We seek, among 10 crystals of two elements, a crystal whose volume per atom is 10.10 Å³, to within 0.70 Å³. Candidates are calculated one after another with TASK in GPAW. The candidates and their known mean atomic masses appear in the table.

\begin{tabular}{lr}
\hline
candidate & mean atomic mass (u) \\
\hline
WC (WC type) & 97.93 \\
TiO2 (P4\_2/mnm) & 26.62 \\
ZnO (wurtzite) & 40.69 \\
SnO2 (rutile) & 50.24 \\
BaSi2 (CdI2 type) & 64.50 \\
InAs (wurtzite) & 94.87 \\
AuSn (NiAs type) & 157.84 \\
GaP (wurtzite) & 50.35 \\
MgB2 (P6/mmm) & 15.31 \\
AlN (wurtzite) & 20.49 \\
\hline
\end{tabular}

Earlier work on crystals of two elements shows a common tendency. Those with the higher mean atomic mass mostly also have the larger volume per atom. The next candidate is chosen with this in mind.

1. The search starts with SnO2. The result is 12.56 Å³.
2. The value lies above the target. A lower mean atomic mass is called for, and ZnO, at 40.69 u, gives 12.59 Å³.
3. Against the rule of thumb, ZnO lies further from the target than before. The mean atomic mass is therefore not the only influence. The search goes on. Since the value is too high, the next candidate should have a lower mean atomic mass. For AlN (20.49 u), the result is 10.94 Å³.
4. The result exceeds the target. We therefore turn to MgB2, whose mean atomic mass of 15.31 u is lower. Its value is 10.36 Å³.

With this result the target is met within the tolerance. This crystal is the answer, and the search took four runs.